## Share of S replaced by Se as a means of setting the band gap of Mg2GaAgS4 (Pmn2_1)

The question addressed here is what share of S replaced by Se gives Mg2GaAgS4 (Pmn2_1) a band gap of 1.965 eV, within 0.070 eV. It is answered by a sequence of PBEsol calculations in VASP 6.6.1. Calculations are available only at the following settings: 0, 37.5, 50, 87.5 and 100 %.

A first calculation at 0 % returns 2.161 eV.

At the extreme setting used first, the value was too high. This leaves only the settings on one side to be tried. The run at 37.5 % gives 1.802 eV. Between the neighbouring settings 0 % and 37.5 % the result passes the target of 1.965 eV, but neither setting comes within the tolerance. The setting 37.5 % gives the closest value, 1.802 eV. Interpolating linearly, the target would be reached at roughly 20 %.